**The surface energy of films that contain selenium: locating a target value**

Calculations with MACE-MPA-0 in MACE 0.3.16 are used to search 10 films that contain selenium for one with a surface energy of 0.899 J/m², within 0.030 J/m². Only one candidate is calculated at a time.

The following values of the mean nearest-neighbour distance are available from earlier calculations.

| candidate | crystal structure | film | mean nearest-neighbour distance (Å) |
|---|---|---|---|
| SnSe(001) | rock salt | 12.0 Å | 2.7540 |
| NaCuSe(100) | P4/nmm | 6.0 Å | 2.5842 |
| SnPb2Se3(11-20) | P-3m1 | 4.3 Å | 2.8103 |
| FeSe2(100) | Pnnm | 7.1 Å | 2.2712 |
| Pb2TeSe(11-20) | R-3m | 4.5 Å | 2.9150 |
| CdSn2Te2Se(010) | P2_1/m | 8.8 Å | 2.8377 |
| Cd2SeS(11-20) | R3m | 8.6 Å | 2.5586 |
| LaSe(001) | rock salt | 18.3 Å | 2.9962 |
| Mg3Te2Se(10-10) | P6_3mc | 3.9 Å | 2.6241 |
| Gd2SeO2(101) | I4/mmm | 10.9 Å | 2.3693 |

Earlier results for films that contain selenium show a tendency for a larger mean nearest-neighbour distance to go with a lower surface energy, and this tendency guides the search.

The search is begun with CdSn2Te2Se(010), for which 0.110 J/m² is obtained.

A value below the target calls for a crystal with a smaller mean nearest-neighbour distance. The choice falls on Gd2SeO2(101) (2.3693 Å), which yields 0.913 J/m².

Since the target of 0.899 J/m² is met within the tolerance, this crystal is taken as the answer.